### Determination of the biaxial strain in the (001) plane at which Ga2O3 (C2/m) attains a specified band gap

The band gap of Ga2O3 (C2/m) is to be brought to 2.2 eV, within 0.1 eV, by adjusting the biaxial strain in the (001) plane. Each run is an SCAN calculation in VASP. Structural relaxation had been carried out earlier with r2SCAN. The settings open to calculation are restricted to 0, +1.2, +2.4 and +3.6 %.

The initial run is made at 0 % and gives 2.8 eV. At the extreme setting used first, the value was too high. This leaves only the settings on one side to be tried. The run at +1.2 % gives 2.7 eV. Since the last step helped but fell short, the setting is taken further, to +3.6 %, where the result is 2.2 eV. This falls within the tolerance of the target, so the search ends.